Which of 10 crystals that contain barium has a maximum zone-centre phonon frequency without LO shift of 709 cm⁻¹, within 20 cm⁻¹? We calculate the maximum zone-centre phonon frequency without LO shift with PBEsol in VASP, one candidate after another.

The table below collects the bulk modulus of every candidate from earlier calculations.

| candidate | structure | bulk modulus (GPa) |
|---|---|---|
| Ba2CaWO6 | I4/m | 123.37 |
| Ba2TiSnO6 | P4/mmm | 164.27 |
| Ba3PbS4 | Pm-3m | 48.39 |
| Ba2TiNbO6 | Fm-3m | 179.30 |
| BaCa2AsP | P4mm | 29.58 |
| BaZn2Si2 | I4/mmm | 70.96 |
| BaNa2NCl | P4/mmm | 31.22 |
| BaCu2Se2 | I4/mmm | 65.48 |
| Ba2TaAsO6 | Fm-3m | 153.25 |
| Ba2ZrPbO6 | P4/mmm | 141.66 |

Earlier results for crystals that contain barium show that those with a higher bulk modulus mostly have a higher maximum zone-centre phonon frequency without LO shift. This guides the choice of candidates.

We calculate BaZn2Si2 first and obtain 385 cm⁻¹. This is too low, so we turn to a crystal with a higher bulk modulus: Ba2ZrPbO6, with 141.66 GPa, which gives 694 cm⁻¹. The result matches the target within the tolerance, which identifies this crystal as the one sought.